Goal for HfZn2 (cubic Laves): find the shear strain between [001] and [110] that gives a mean nearest-neighbour distance of 2.6674 Å, to within 0.0020 Å. Runs are done in VASP 6.6.1 at the PBEsol level. We can set up runs at 0, +1.5, +3 and +4.5 % and at no other setting.

Starting at 0 %, the calculation gives 2.7036 Å. First run used the outermost setting, and the value was too high. That leaves settings on one side only. Next: +3 %, which gives 2.6788 Å. Straight-line estimate: +4.4 %. The run at +4.5 %, nearest to it, yields 2.6668 Å. Close enough to 2.6674 Å. Stopped after three runs.